### Which of the films that contain vanadium has the wanted ionisation energy

Aim: among 13 films that contain vanadium, find one with an ionisation energy of 5.34 eV, within 0.10 eV. Candidates are calculated one by one with PBE in VASP 6.6.1. The mean nearest-neighbour distance of every candidate is known from earlier calculations and listed below.

```
candidate,crystal structure,film,mean nearest-neighbour distance (Å)
VCoSi(110),half-Heusler,9.6 Å,2.2852
HfVO4(010),Pc,9.9 Å,1.8700
NbVO5(010),Cm,7.5 Å,1.7388
HfVSi4(010),Amm2,7.1 Å,2.4805
Na4VSbAs4(010),I222,14.0 Å,2.6431
BiVO4(110),I4_1/amd,10.5 Å,1.8206
VAlO4(100),I-4m2,3.7 Å,1.7621
CaV2O6(010),C2/m,5.5 Å,1.7645
VAlC2(11-20),P3m1,6.8 Å,1.8861
VCrO4(110),I4_1md,4.6 Å,1.7734
GdVO4(110),I4_1/amd,10.3 Å,1.8228
LuYV2O8(100),I-4m2,7.1 Å,1.8010
TiVO4(010),Cmmm,6.6 Å,1.8493
```

For films that contain vanadium, earlier results suggest that the ionisation energy is mostly lower where the mean nearest-neighbour distance is larger, so the choice follows the mean nearest-neighbour distance.

First up is NbVO5(010), at 7.00 eV. The result is too high. Next comes VAlC2(11-20), whose mean nearest-neighbour distance is larger (1.8861 Å). It gives 4.28 eV. The linear estimate from the last two results is a mean nearest-neighbour distance of about 1.8287 Å. The closest remaining candidate is GdVO4(110), at 1.8228 Å: 7.39 eV. A straight line through the two latest results reaches the target at a mean nearest-neighbour distance of about 1.8645 Å. Next is HfVO4(010), the closest left at 1.8700 Å, giving 4.69 eV. To go up, the next choice is TiVO4(010), whose mean nearest-neighbour distance of 1.8493 Å is smaller. It gives 5.28 eV. This crystal is the one the search was looking for.